Among 12 crystals of space group R-3, the task is to find a crystal whose minimum direct gap is 5.0 eV to within 0.1 eV. The minimum direct gap is calculated with PBE, in ABINIT 10.8.3, candidate by candidate.

Each candidate's mean atomic mass is known in advance:

\begin{tabular}{lr}
\hline
candidate & mean atomic mass (u) \\
\hline
LiSbO3 & 35 \\
LiAsF6 & 24 \\
Na2TaNbO6 & 42 \\
BaSnF6 & 46 \\
Al2O3 & 20 \\
Li8PbO6 & 24 \\
Na2TaSbO6 & 44 \\
CaMgGe2O6 & 31 \\
Li8HfO6 & 22 \\
Tl6TeO6 & 112 \\
LiTaO3 & 47 \\
La2MoO6 & 52 \\
\hline
\end{tabular}

For crystals of space group R-3, earlier data link a higher mean atomic mass to a smaller minimum direct gap in most cases, and this steers the selection.

1. First comes La2MoO6. Its minimum direct gap is 2.5 eV.
2. That is too low. The next candidate has a lower mean atomic mass: Li8HfO6 (22 u), which gives 5.5 eV.
3. That is too high. The next candidate has a higher mean atomic mass: LiSbO3 (35 u), which gives 3.0 eV.
4. Too low, so the search moves to a lower mean atomic mass and takes LiAsF6, with 24 u. The result is 5.0 eV.

The result is close enough to the target, and the search among crystals stops here.